## La2YAl3O9 (P-3m1) and its density: a scan of strain along [11-20] under uniaxial stress

At which strain along [11-20] under uniaxial stress does the density of La2YAl3O9 (P-3m1) come to 6.136 g/cm³, within 0.004 g/cm³? Calculations with r2SCAN, run in the unnamed code, are used to find out. The settings open to calculation are limited to -0.8, 0, +0.8 and +1.6 %.

The first run, at -0.8 %, gives 6.221 g/cm³. At this stage the result is too high. It is known that stretching a crystal usually lowers its density, so the search moved to +0.8 %, which gave 6.165 g/cm³. The last two runs, joined by a straight line, reach the target at approximately +1.63 %. The next run is therefore at +1.6 %, which gives 6.136 g/cm³. That is close enough to the target of 6.136 g/cm³, and the search stops after three runs.